Finding the strain along [001] under uniaxial stress that gives In2Si2O7 (C2/m) the wanted volume per atom

My target is a volume per atom of 12.129 Å³ for In2Si2O7 (C2/m), with a tolerance of 0.005 Å³. I vary the strain along [001] under uniaxial stress and calculate each setting with PBEsol in VASP. I can only run calculations at the following settings: -1, 0, +1 and +2 %.

I started at -1 %, which gives 12.018 Å³. The value so far was too low. Since stretching a crystal usually gives it more volume, I moved to +1 %, on the side this points to, and obtained 12.091 Å³. A straight line through the last two runs reaches the target at about +2.0 %. The nearest available setting is +2 %, which gives 12.127 Å³. Since this is within the tolerance, no further runs were needed.

I have collected every run mentioned above in the following table, in the order in which I made them.

| strain (%) | volume per atom (Å³) |
|---|---|
| -1 | 12.018 |
| 1 | 12.091 |
| 2 | 12.127 |